The task: find, among 12 crystals that contain selenium, a crystal whose band gap comes within 0.100 eV of 1.685 eV. PySCF computes one candidate after the other with HSE06. We take the structures as relaxed with PBEsol and do not relax them again. For each candidate, the table lists the mean atomic mass, which is known beforehand.

```
candidate             mean atomic mass (u)
In3AuAs2Se2 (P-4m2)                  106.2
Hg2TeSe (P-4m2)                      151.9
TaCu3Se3S (R3m)                       80.1
Pb2SeS (P4/mmm)                      131.4
Zn4TeSe2S (P-42m)                     72.4
Hg4SeS3 (P3m1)                       122.2
Pb3TeSeS (P3m1)                      143.4
CdPbSeS (R3m)                        107.7
Cd2TeSe (P-4m2)                      107.8
Zn2TeSe (P-4m2)                       84.3
Hg4TeSe3 (P-43m)                     145.9
Cs2Se (antifluorite)                 114.9
```

The search draws on a trend in earlier results for crystals that contain selenium. Those with a higher mean atomic mass mostly show a smaller band gap.

Cd2TeSe goes first, with a band gap of 1.121 eV. To raise the value, we try TaCu3Se3S, with a mean atomic mass of 80.1 u, which is lower. It returns 2.634 eV. Drawing a straight line through the latest two points, we expect the target at a mean atomic mass of about 97.5 u. In3AuAs2Se2, with 106.2 u, is the nearest choice and returns 0.000 eV. A straight line through the last two results puts the target at a mean atomic mass of about 89.5 u. Of the remaining candidates, Zn2TeSe comes nearest with 84.3 u, and it gives 1.671 eV. This is the crystal the search is after, found after four runs.